In this protocol the Young's modulus of 9 crystals that contain antimony is calculated one crystal after the other with PET-MAD-S 1.6 in UPET until one of them reaches 89.99 GPa within 2.00 GPa.

Earlier calculations provide the volume per atom for every candidate, and these values are collected in the table below.

| candidate | volume per atom (Å³) |
|---|---|
| Ga8Sb2As3P3 (Pm) | 23.23 |
| Ga5Sb2As2P (Imm2) | 24.53 |
| AlGaIn2Sb4 (P3m1) | 32.06 |
| Al6Sb2As3P (P31m) | 24.57 |
| AlSbPN (R3m) | 18.71 |
| Ga2InSb3 (P3m1) | 30.95 |
| Nb12Bi3Sb (Fm-3) | 19.00 |
| Ga6SbAs3N2 (P3m1) | 19.66 |
| Sr2Ag2SbAs (P-6m2) | 26.76 |

For crystals that contain antimony, earlier results indicate that a larger volume per atom mostly comes with a lower Young's modulus, so the next candidate is picked accordingly.

The calculation for Sr2Ag2SbAs, the first candidate, yields 75.21 GPa. Because the last result is too low, we move to Al6Sb2As3P, whose volume per atom of 24.57 Å³ is smaller. The calculation yields 91.03 GPa. This lies within the tolerance around the target of 89.99 GPa, so this crystal is the one sought, found after two runs.